Using the unnamed code with PBE, the effective hole mass was computed candidate by candidate to find which of 8 crystals of space group Pnma comes to 0.4 mₑ within 0.1 mₑ.

For reference, the table below lists the band gap of all candidates, taken from earlier calculations.

| candidate | band gap (eV) |
|---|---|
| LiMnAsO4 | 0.706 |
| SrHgO2 | 0.488 |
| SrF2 | 6.999 |
| CaH2 | 3.011 |
| SrCaGe | 0.458 |
| FeHO2 | 0.475 |
| CaF2 | 7.470 |
| SrCaSn | 0.316 |

In earlier results for crystals of space group Pnma, a larger band gap usually came with a larger effective hole mass. Candidates were selected with this in mind.

1. The first candidate is LiMnAsO4, with a calculated effective hole mass of 2.2 mₑ.
2. As the value is above the target, SrCaGe is chosen next for its smaller band gap of 0.458 eV, and it gives 0.4 mₑ.

This crystal is therefore the one sought, and the search ends here.